Among 11 films with (100) faces, I searched for one with a work function of 5.8 eV, to within 0.1 eV, calculating candidates one by one with PBEsol in VASP.

The mean nearest-neighbour distance of each candidate is known from earlier calculations:

```json
[
  {"candidate": "ZrTi(100)", "crystal structure": "Pmmn", "film": "6.1 Å", "mean nearest-neighbour distance (Å)": 2.82},
  {"candidate": "NbWSi2As2(100)", "crystal structure": "–", "film": "8 Å, As at the surface", "mean nearest-neighbour distance (Å)": 2.63},
  {"candidate": "Co6Pd(100)", "crystal structure": "C2/m", "film": "11.7 Å", "mean nearest-neighbour distance (Å)": 2.38},
  {"candidate": "Al2Ni(100)", "crystal structure": "C2/m", "film": "19.2 Å", "mean nearest-neighbour distance (Å)": 2.48},
  {"candidate": "GaNi2Sb(100)", "crystal structure": "Pmn2_1", "film": "3.6 Å", "mean nearest-neighbour distance (Å)": 2.39},
  {"candidate": "InAg3Sn2(100)", "crystal structure": "–", "film": "7 Å, Sn at the surface", "mean nearest-neighbour distance (Å)": 2.88},
  {"candidate": "TaNb(100)", "crystal structure": "Cmmm", "film": "9.8 Å", "mean nearest-neighbour distance (Å)": 2.76},
  {"candidate": "YNi2Si2(100)", "crystal structure": "I4/mmm", "film": "7.9 Å", "mean nearest-neighbour distance (Å)": 2.37},
  {"candidate": "EuPd2Si2(100)", "crystal structure": "I4/mmm", "film": "4.2 Å", "mean nearest-neighbour distance (Å)": 2.50},
  {"candidate": "CaNiAgP2(100)", "crystal structure": "I-4m2", "film": "6.1 Å", "mean nearest-neighbour distance (Å)": 2.44},
  {"candidate": "IrRuO4(100)", "crystal structure": "P-42_1m", "film": "8.9 Å", "mean nearest-neighbour distance (Å)": 1.93}
]
```

Among films with (100) faces, a larger mean nearest-neighbour distance has mostly gone with a smaller work function in earlier results, so I let that guide which candidate to try.

The first candidate is CaNiAgP2(100), and its work function comes out as 4.1 eV. The value falls short, so the next candidate is IrRuO4(100), with the smaller mean nearest-neighbour distance of 1.93 Å. I get 5.8 eV. So this is the one, found after two runs.